Finding the biaxial strain in the (100) plane at which Ti7NiSi8 (Cm) reaches a set volume per atom

Question: at which biaxial strain in the (100) plane does the volume per atom of Ti7NiSi8 (Cm) reach 14.28 Å³, within 0.02 Å³? I answer it with PBEsol calculations in VASP. My calculations are restricted to -0.8, 0, +0.8 and +1.6 %, so the answer has to come from those runs.

Run 1, at -0.8 %, gives 14.14 Å³. The value so far is too low. Since stretching a crystal usually gives it more volume, I moved to 0 %, which gives 14.28 Å³. That is within the tolerance, so I stop here after two runs.